To find the biaxial strain in the (0001) plane at which Al2InN3 (P-3m1) has a volume per atom of 10.110 Å³ (within 0.030 Å³), I did a series of PET-OMat-S runs with UPET 0.3.1. I should mention that I'm limited to -2, -1, 0, +1 and +2 %, and runs at any other setting aren't possible.

To begin with I did a run at 0 % and got 9.926 Å³. Because stretching a crystal usually gives it more volume, a value that is too low tells you which side of the range to search. I therefore went to +1 % and got 10.103 Å³. That falls within the tolerance, so no further runs were needed.